# Searching among crystals that contain lithium for a crystal with a chosen elastic constant C12

Among 14 crystals that contain lithium, one with an elastic constant C12 of 29.5 GPa within 3.0 GPa is sought. The calculations use SevenNet-0 in SevenNet, one candidate at a time. Listed here is volume per atom for the candidates, as found in earlier calculations.

| candidate | volume per atom (Å³) |
|---|---|
| LiGa2Pt (Heusler) | 14.76 |
| LiScF4 (R-3m) | 11.46 |
| LiCo2Si (Heusler) | 10.28 |
| LiTaNbAgO6 (R3) | 12.04 |
| KLiS2 (P6_3/mmc) | 24.09 |
| LiTlF4 (R-3m) | 12.76 |
| LiNiO2 (P4/mmm) | 8.46 |
| LiGa2AgO4 (P3m1) | 12.71 |
| LiInO (P4/mmm) | 13.86 |
| Li2Ta3NbAg2O12 (R3) | 11.99 |
| Ba2LiAlO4 (P4/mmm) | 15.56 |
| LiGaSe2 (I-42d) | 24.25 |
| Ba2LiGaO4 (P4/mmm) | 16.50 |
| Li3LaBiP (P3m1) | 21.26 |

For crystals that contain lithium, earlier results indicate that elastic constant C12 mostly falls where volume per atom is larger. The search uses this to pick candidates.

The search begins with LiGa2Pt, which gives 100.1 GPa. Since the result is too high, LiGaSe2 is chosen next for its larger volume per atom of 24.25 Å³, and it gives 21.8 GPa. Joining the last two results by a straight line gives a volume per atom of about 23.32 Å³. KLiS2, with 24.09 Å³, is nearest among those left and yields 14.1 GPa. Contrary to the rule of thumb, the value for KLiS2 lies further off, so volume per atom does not settle everything. The search goes on from here. Since the result is too low, Li3LaBiP is chosen next for its smaller volume per atom of 21.26 Å³, and it gives 27.4 GPa. With this result the crystal that was looked for has been found.